A screen of crystals of space group R-3m that contain nitrogen by c-axis phonon-limited resistivity at 300 K

To find which of 13 crystals of space group R-3m that contain nitrogen reached a c-axis phonon-limited resistivity at 300 K of 31 μΩ cm, within 2 μΩ cm, candidates were calculated singly with r2SCAN in the unnamed plane-wave code. For each candidate, the Drude plasma energy was known from previous calculations. These values are collected in the following table.

```
candidate,Drude plasma energy (eV)
YHfN2,6.40
ScZrN2,6.52
ScTiN2,5.71
LuZrN2,6.38
HfTiN2,7.10
YZrN2,6.15
Ti3N2,2.75
LaHfN2,5.27
Zn2InN,4.87
Ti2AlN,3.76
LaZrN2,5.38
ZrHfN2,7.87
InCd2N,4.88
```

Earlier results for crystals of space group R-3m that contain nitrogen showed that those with a higher Drude plasma energy mostly had a lower c-axis phonon-limited resistivity at 300 K, and this guided the choice.

ZrHfN2 was calculated first. Its c-axis phonon-limited resistivity at 300 K came to 22 μΩ cm.

The result fell short, so a crystal with a lower Drude plasma energy came next. HfTiN2, at 7.10 eV, gave 25 μΩ cm.

The last two points, on a straight line, placed the target at a Drude plasma energy of about 5.56 eV. Among those left, ScTiN2 with 5.71 eV came closest. Its result was 15 μΩ cm.

The value for ScTiN2 ended up further from the target, so the Drude plasma energy evidently did not settle everything. The search proceeded. Since the value was below the target, Zn2InN was tried next, with a lower Drude plasma energy of 4.87 eV. The result was 80 μΩ cm.

A linear estimate from the last two results pointed to a Drude plasma energy of roughly 5.50 eV. The closest candidate left was LaZrN2 (5.38 eV), which gave 23 μΩ cm.

Fitting a straight line to the two latest results gave a Drude plasma energy of about 5.31 eV. The nearest remaining candidate, LaHfN2 with 5.27 eV, yielded 32 μΩ cm.

That was close enough to 31 μΩ cm, so this crystal was the one the search had been looking for. It took six runs.